### Screening crystals of four elements for a target minimum direct gap

Among 16 crystals of four elements, we look for one with a minimum direct gap within 0.20 eV of 6.76 eV. Calculations with HSE06 in VASP 6.6.1 are run for one candidate at a time. The structures used here come from an earlier relaxation with PBEsol.

The following table gives the known mean atomic mass for each candidate.

| candidate | structure | mean atomic mass (u) |
|---|---|---|
| Sr2CaMoO6 | Fm-3m | 41 |
| Li2ZrMoO6 | R3 | 30 |
| Ba2LiScO4 | P4/mmm | 49 |
| Mg2SiGeO6 | R3 | 25 |
| Lu2GaInO6 | P-3m1 | 63 |
| MgCdHgSe3 | P3m1 | 96 |
| Cd5HgTe4Se2 | P3m1 | 119 |
| Li2TiWO6 | P4/m | 34 |
| Li2HfNiS4 | P2/m | 47 |
| LaCuSO | P4/nmm | 63 |
| K2TaNbO6 | Fm-3m | 45 |
| MgCdTeSe | Pmm2 | 86 |
| Cd7HgTe2S6 | P3m1 | 90 |
| Pb6Te2SeS3 | P3m1 | 139 |
| K3NaCr2O8 | P-3m1 | 27 |
| YScAl2O6 | R3 | 28 |

Earlier results for crystals of four elements show that those with a higher mean atomic mass mostly have a smaller minimum direct gap. This guides the choice.

First, Sr2CaMoO6 is calculated. The result is 3.49 eV. Since the value is too low, we choose Mg2SiGeO6, whose mean atomic mass is lower, at 25 u. Its result is 6.63 eV. No further crystals need to be checked, since this one is within the tolerance of the target.